This workflow searches 11 films with (010) faces for one whose ionisation energy equals 6.15 eV to within 0.09 eV, calculating candidates one after another with r2SCAN in VASP 6.6.1. The structures used here were relaxed beforehand with PBE, a separate method from the one used for the properties. The following table gives the band gap of the candidates, taken from calculations made earlier.

| candidate | crystal structure | film | band gap (eV) |
|---|---|---|---|
| Ge2SnTe3(010) | Cm | 8.6 Å | 0.79 |
| BaSeS(010) | Cc | 4.9 Å | 2.01 |
| Pb2O3(010) | P2_1/c | 8.6 Å | 1.21 |
| Pb6SeS5(010) | C2/m | 19.2 Å | 0.51 |
| Ge2TeS(010) | Cm | 12.1 Å | 1.08 |
| ScInS3(010) | Cm | 7.6 Å | 1.86 |
| TaPO(010) | P2_1/c | 5.7 Å | 0.25 |
| SnPbTeS(010) | Cm | 6.6 Å | 0.56 |
| TaNbO5(010) | Cm | 3.9 Å | 3.11 |
| Zr2SnO6(010) | – | 8 Å, Sn at the surface | 2.00 |
| SnPb2SeS2(010) | Cm | 6.4 Å | 0.74 |

Earlier results for films with (010) faces indicate that a larger band gap mostly goes with a higher ionisation energy, and the workflow uses this to choose among the candidates.

The first candidate is TaPO(010), whose ionisation energy comes out as 4.96 eV.

Since the result lies below the target, a crystal with a larger band gap is taken next: Ge2TeS(010), at 1.08 eV, which gives 5.15 eV.

The result falls short of the target, so the search moves to Zr2SnO6(010), whose band gap of 2.00 eV is larger. It gives 6.10 eV.

This crystal satisfies the target within the tolerance, which ends the search after three runs.